To find the pressure that brings the band gap of NbVO5 (Cm) to 1.521 eV within 0.009 eV, runs with PBE in CP2K are made at several settings. Runs could be performed at 0, 4, 8, 12 and 16 GPa and at no other settings.

To begin with, a run at 0 GPa gives 1.772 eV. With the first run placed at the extreme end of the range and its result too high, the search could only move in one direction. 8 GPa was therefore tried next, giving 1.578 eV. Drawing a straight line through the last two results puts the target near 10.4 GPa, so the next run is at 12 GPa, the closest setting available. It gives 1.540 eV. Going further in the same direction, a run at 16 GPa gives 1.518 eV. That result is within the tolerance, and no further runs were needed.